A search among point defects in crystals that contain silicon for a chosen maximum gap near the Fermi level

In this section I look among 10 point defects in crystals that contain silicon for one whose maximum gap near the Fermi level is 2.4 eV, to within 0.1 eV. Each candidate was calculated in turn with PBE, using GPAW.

Earlier calculations provide the distance to the site's neighbours of every candidate, and I collect them here.

<table>
<tr><th>candidate</th><th>crystal structure</th><th>defect</th><th>mean distance to neighbours (Å)</th></tr>
<tr><td>BaAlSiH</td><td>P3m1</td><td>25% P, +0.5% biaxial strain in the (0001) plane</td><td>2.5502</td></tr>
<tr><td>SiGeN2O</td><td>Cm</td><td>Cl-doped, cell of 30 atoms</td><td>2.3369</td></tr>
<tr><td>SiC7</td><td>P-42m</td><td>As-doped, −1% biaxial strain in the (001) plane, cell of 32 atoms</td><td>1.8084</td></tr>
<tr><td>Si7Ge3</td><td>R3m</td><td>B-doped, cell of 30 atoms</td><td>2.1215</td></tr>
<tr><td>Si5GeN8</td><td>Pm</td><td>Bi-doped, cell of 42 atoms</td><td>2.1322</td></tr>
<tr><td>SiGe2</td><td>C2/m</td><td>B-doped, cell of 24 atoms</td><td>2.1535</td></tr>
<tr><td>SiGeO4</td><td>I-4</td><td>B-doped, cell of 30 atoms</td><td>1.4683</td></tr>
<tr><td>SiSnC2</td><td>I-42d</td><td>Pb-doped, cell of 32 atoms</td><td>2.2620</td></tr>
<tr><td>Si5Ge3</td><td>Pm</td><td>Al-doped, cell of 32 atoms</td><td>2.4601</td></tr>
<tr><td>Si3Ge2</td><td>R-3m</td><td>P-doped, cell of 30 atoms</td><td>2.4167</td></tr>
</table>

My choice is guided by earlier results for point defects in crystals that contain silicon, in which those with a larger distance to the site's neighbours mostly show a smaller maximum gap near the Fermi level.

1. For Bi-doped Si5GeN8, the first candidate, I obtain 1.7 eV.
2. As the value is too low, I went on to As-doped SiC7, whose distance to the site's neighbours of 1.8084 Å is smaller. The calculation gives 2.4 eV.

With this, I have found the crystal sought. The search took two runs.